Determination of the biaxial strain in the (001) plane that gives MgZn2Be2O5 (Cm) a specified volume per atom

The question considered here is the biaxial strain in the (001) plane at which MgZn2Be2O5 (Cm) attains a volume per atom of 9.667 Å³, with a tolerance of 0.020 Å³. Calculations with PBEsol, carried out in VASP, are used to answer it. Calculations are available only at -3, -1.5, 0, +1.5 and +3 %.

At 0 %, the starting point, the calculation gives 9.582 Å³. Because stretching a crystal usually gives it more volume, a value that is too low points to +1.5 % as the next setting. This run gives 9.662 Å³. The result meets the target of 9.667 Å³ within the tolerance, so the search stops after two runs.